Finding the pressure that gives AsI3 (R-3) a chosen lattice parameter c

The task is to find the pressure at which the lattice parameter c of AsI3 (R-3) reaches 19.173 Å, within 0.090 Å. Calculations with r2SCAN+D3(BJ) in VASP answer it. The search is limited to 0, 1, 2 and 4 GPa. Runs cannot be made at any other setting.

The opening run uses 0 GPa. It yields 20.659 Å. The value so far is too high. It is known that pressure usually shortens the lattice parameters. The next setting is therefore 2 GPa. It gives 19.429 Å. Right direction, too small a step. The search continues at 4 GPa. It gives 18.976 Å. No setting meets the target. Its value, 19.173 Å, falls between the results for 2 GPa and 4 GPa. These two settings are neighbours. Both miss by more than the tolerance. 4 GPa comes closest, with 18.976 Å. Linear interpolation puts the target at about 3.1 GPa.

The table lists all runs described above. They appear in the order they were made.

| pressure (GPa) | c (Å) |
|---|---|
| 0 | 20.659 |
| 2 | 19.429 |
| 4 | 18.976 |